### On the biaxial strain in its plane required for a given mean nearest-neighbour distance in NbSn3S8 (single layer)

This page records a search for the biaxial strain in its plane that brings the mean nearest-neighbour distance of NbSn3S8 (single layer) to 2.548 Å (tolerance 0.001 Å), using PBE as implemented in VASP. Calculations are available only at -1, -0.5, 0, +0.5 and +1 %.

Starting at 0 %, the calculation returns 2.540 Å. The result up to this point is too low. Given that stretching a crystal usually moves its atoms apart, the setting +0.5 % is taken next, and it gives 2.544 Å.

The last two runs, joined by a straight line, point to approximately +1.00 %. At +1 %, the closest available setting, the value is 2.548 Å. As this lies within the tolerance around the target value, 2.548 Å, the search stops here after three runs.